Question: at which share of Zr replaced by Sc does the Poisson's ratio of Zr6VTe2 (P-62m) reach 0.2957, within 0.0020? Answered with PET-MAD-S 1.6 calculations in UPET 0.3.1. Runs are limited to 16.7, 66.7, 83.3 and 100 %.

First run at 83.3 %: 0.2634. Too low. One run does not show which way to go, so a second run is made at 100 %: 0.2623. Wrong direction. Next run on the other side, at 66.7 %: 0.2733. Right direction, not far enough. Next at 16.7 %: 0.2966. This meets the target within the tolerance, and no further runs are needed. By interpolation, 0.2957 exactly would fall at about 18.6 %.